# Crystals that contain oxygen: finding a crystal by its static permittivity

Among 11 crystals that contain oxygen, find one with a static permittivity of 13 to within 1. Each candidate needs its own r2SCAN calculation in the unnamed plane-wave code.

The table shows the minimum direct gap for every candidate, taken from earlier calculations.

<table>
<tr><th>candidate</th><th>minimum direct gap (eV)</th></tr>
<tr><td>TiSi3O8 (C2/m)</td><td>2.209</td></tr>
<tr><td>CeO2 (rutile)</td><td>2.417</td></tr>
<tr><td>GeO2 (P3_121)</td><td>4.275</td></tr>
<tr><td>LaAsO4 (I4_1/amd)</td><td>4.878</td></tr>
<tr><td>Y2Si2O7 (C2/m)</td><td>5.455</td></tr>
<tr><td>SrSnO3 (R-3c)</td><td>2.719</td></tr>
<tr><td>ScAuO2 (P6_3/mmc)</td><td>2.354</td></tr>
<tr><td>CsPH2O4 (P2_1)</td><td>6.059</td></tr>
<tr><td>YAl3O6 (R3)</td><td>5.892</td></tr>
<tr><td>ZnCO3 (R-3c)</td><td>5.337</td></tr>
<tr><td>ThTi2O6 (C2/m)</td><td>3.697</td></tr>
</table>

Earlier work on crystals that contain oxygen helps here. In those crystals, the static permittivity mostly falls as the minimum direct gap rises. So we pick candidates accordingly.

1. First up is TiSi3O8, with a result of 23.
2. Too high. The next candidate should have a larger minimum direct gap. We take ThTi2O6 (3.697 eV), which gives 31.
3. The result for ThTi2O6 moved away from the target, against the rule of thumb. So the minimum direct gap is not all that counts. We carry on. A larger minimum direct gap should bring the value down. So we try YAl3O6, at 5.892 eV. The result is 13.

The search ends here. This crystal is the one.